## Finding a crystal with a chosen formation energy among crystals that contain zinc

Among 12 crystals that contain zinc, we look for one with a formation energy of -1.416 eV/atom within 0.080 eV/atom, calculating the formation energy with PBEsol in VASP for one candidate at a time. For all candidates, the mean atomic mass is known in advance, as the following table shows.

| candidate | mean atomic mass (u) |
|---|---|
| Sr2ZnTeO6 (I4/m) | 46.42 |
| ZnSn3O4 (P-1) | 60.69 |
| MgZn2HgO4 (Pm) | 52.46 |
| Zn3HgS4 (P3m1) | 65.62 |
| ZnCd2Se3 (I-4m2) | 87.85 |
| ZnAg3 (P6_3/mmc) | 97.25 |
| Zn4CdTeSe4 (Imm2) | 81.74 |
| CaZr2ZnO6 (P4/mmm) | 38.39 |
| ZnNiSn2 (P-3m1) | 90.37 |
| ZnCd3SeS3 (Pm) | 72.22 |
| ZnPbAsI (Pmm2) | 118.60 |
| Zn4OsN4 (P-43m) | 56.42 |

Earlier results for crystals that contain zinc show that those with a higher mean atomic mass mostly have a higher formation energy. This guides the choice of candidates.

Our first calculation, for Zn4OsN4, gives a formation energy of 0.470 eV/atom. The value exceeds the target, so we move to Sr2ZnTeO6, whose mean atomic mass of 46.42 u is lower. It gives -2.121 eV/atom. A linear estimate from the last two results places the target near a mean atomic mass of 49.14 u. The nearest remaining candidate is MgZn2HgO4 (52.46 u), which yields -1.453 eV/atom. The result matches the target within the tolerance, which identifies this crystal as the one sought.